**Setting biaxial strain in the (001) plane to reach a chosen band gap in Li3Ag2F5 (Immm)**

The aim is to find the biaxial strain in the (001) plane at which Li3Ag2F5 (Immm) attains a band gap of 0.846 eV (tolerance 0.010 eV). Calculations with PBEsol+D3(BJ) in SIESTA are used to answer this. The crystal structures had been relaxed beforehand with PBEsol. The admissible settings are limited to -1.6, -0.8, 0, +0.8 and +1.6 %.

The run at +1.6 % returns 0.940 eV. An extreme setting was used for the first run, and the resulting value exceeded the target. The remaining settings all lie on one side of it. Of these, 0 % came next and gave 0.839 eV. This lies within the tolerance, and the search ends here.